## Finding a crystal with a target electron affinity among films with (11-20) faces

Among 11 films with (11-20) faces, we look for an electron affinity of 3.92 eV, within 0.04 eV, by computing one candidate at a time with PBEsol in Quantum ESPRESSO.

The table below gives the band gap of every candidate from earlier calculations.

```
candidate,crystal structure,film,band gap (eV)
Zn3Te2S(11-20),P3m1,6.2 Å,1.70
GaInAsN(11-20),R3m,7.2 Å,0.19
GaInN2(11-20),R3m,6.7 Å,0.87
TiTl2F6(11-20),P-3m1,11.8 Å,3.76
Al3GaO6(11-20),R-3,9.7 Å,3.14
ScInO3(11-20),P3m1,10.1 Å,1.82
Ga2AsN(11-20),P3m1,7.1 Å,0.60
AlAs(11-20),wurtzite,18.0 Å,1.39
Pb5Te2Se2S(11-20),R3m,6.6 Å,0.51
Al2PN(11-20),R3m,3.5 Å,2.64
AlInCu2O4(11-20),R-3m,4.6 Å,0.40
```

The choice of candidates follows a trend seen in earlier results for films with (11-20) faces. In these, a larger band gap usually comes with a smaller electron affinity.

We start with ScInO3(11-20) and obtain an electron affinity of 2.63 eV.

The result lies below the target, which points to GaInAsN(11-20) with its smaller band gap of 0.19 eV. It yields 4.38 eV.

A straight line through the last two results puts the target at a band gap of about 0.62 eV. Of the remaining candidates, Ga2AsN(11-20) comes closest (0.60 eV) and gives 4.37 eV.

The result lies above the target, which points to Zn3Te2S(11-20) with its larger band gap of 1.70 eV. It yields 3.74 eV.

From a straight line through the two most recent results, the target corresponds to a band gap of about 1.39 eV. The closest remaining crystal is AlAs(11-20) (1.39 eV), with a result of 3.92 eV.

This crystal is therefore the one we look for, and the search ends.